Finding the biaxial strain in the (110) plane that gives YV2BiO8 (I-4m2) the wanted mean nearest-neighbour distance

Here's the question: at which biaxial strain in the (110) plane does the mean nearest-neighbour distance of YV2BiO8 (I-4m2) reach 1.8226 Å, to within 0.0004 Å? We answer it with PBEsol calculations in VASP. Before guessing, remember that the setting can only be -3, -1.5, 0, +1.5 and +3 %, because those are the runs we are able to do.

We start at −1.5 % and get 1.8160 Å. So far the result is too low. We know that stretching a crystal usually moves its atoms apart. That points us to +1.5 %, which comes out at 1.8203 Å. Put a straight line through the last two results and it crosses the target around +3.1 %. The closest setting on offer is +3 %, which gives 1.8226 Å. So we are within the tolerance of the target and can stop here.